This section looks for a density of 5.868 g/cm³, within 0.060 g/cm³, among 8 crystals that contain antimony. We compute the density of each candidate separately, with rVV10 in the unnamed code.

The mean atomic mass of each candidate is already known. The table lists it.

<table>
<tr><th>candidate</th><th>structure</th><th>mean atomic mass (u)</th></tr>
<tr><td>Ge2BiSbTe5</td><td>R3m</td><td>123.8</td></tr>
<tr><td>InGe2SbTe5</td><td>P3m1</td><td>113.3</td></tr>
<tr><td>GeSb2Te4</td><td>R3m</td><td>118.1</td></tr>
<tr><td>GaGe2SbTeSe4</td><td>P3m1</td><td>86.7</td></tr>
<tr><td>GeBi2Sb2Te7</td><td>P3m1</td><td>135.6</td></tr>
<tr><td>Ga3Sb2As3N4</td><td>P3m1</td><td>61.1</td></tr>
<tr><td>InGeSbS4</td><td>R3m</td><td>62.5</td></tr>
<tr><td>Ge2BiSbS5</td><td>R3m</td><td>70.7</td></tr>
</table>

Earlier results for crystals that contain antimony show that those with a higher mean atomic mass mostly have a higher density. This guides the choice of candidate. The first candidate is GeBi2Sb2Te7. Its density comes out at 6.635 g/cm³. The result is too high. We turn to a lower mean atomic mass and choose InGe2SbTe5 (113.3 u). It yields 5.967 g/cm³. Too high. The next candidate should have a lower mean atomic mass. GaGe2SbTeSe4, at 86.7 u, gives 5.562 g/cm³. The search aimed at 5.868 g/cm³. From the results and the guiding rule, the mean atomic mass of the wanted crystal should fall between 86.7 u and 113.3 u. No untried candidate lies there. The value for InGe2SbTe5, 5.967 g/cm³, came closest. The search therefore ended without a result.